At which thickness of a film with (001) faces does the work function of MoSiGe (Cmcm) reach 4.22 eV, within 0.01 eV? To answer this, we ran r2SCAN calculations in GPAW. The structures used here come from an earlier relaxation with PBE. Keep in mind that results exist only at 4.6, 7, 9.3 and 11.6 Å.

The search begins at 7 Å, with a result of 4.27 eV. This is too high. A single run can't tell us which way to move, so the next run is at 4.6 Å, giving 4.36 eV. That moved away from the target, so we switch to the other side and try 9.3 Å, which gives 4.26 eV. That moved toward the target but fell short, so we continue to 11.6 Å and get 4.22 eV. That result is within the tolerance, which ends the search.